Selection among crystals that contain phosphorus by effective hole mass

The aim is to find, among 9 crystals that contain phosphorus, a crystal whose effective hole mass equals 1.26 mₑ to within 0.04 mₑ. Candidates are evaluated successively by PBEsol+D3 calculations with GPAW 26.7.0. Structural relaxation preceded the present calculations and was carried out with r2SCAN.

Earlier calculations provide the band gap for every candidate, as summarised in the following table.

```
candidate         band gap (eV)
Ga5As3P2 (Imm2)             0.9
Al3GaSb3P (Pm)              0.4
Al3GaSb2AsP (Pm)            0.8
Al3InP4 (P-4m2)             1.4
Al3BAsP3 (Pmm2)             0.8
Al3GaSbAs2P (Pm)            0.4
Zn2PHS5 (P-1)               2.2
Zn2PHO5 (P-1)               3.4
AlGa2P3 (Cm)                1.5
```

For crystals that contain phosphorus, prior data suggest that the band gap and the effective hole mass rise together: a larger band gap mostly coincides with a larger effective hole mass. This relation is used to guide the search.

1. The search starts with Al3InP4, which gives 0.31 mₑ.
2. With the result too low, Zn2PHS5 is selected for its larger band gap (2.2 eV). Its calculated value is 1.23 mₑ.

With this result, the desired crystal has been found after two runs in total.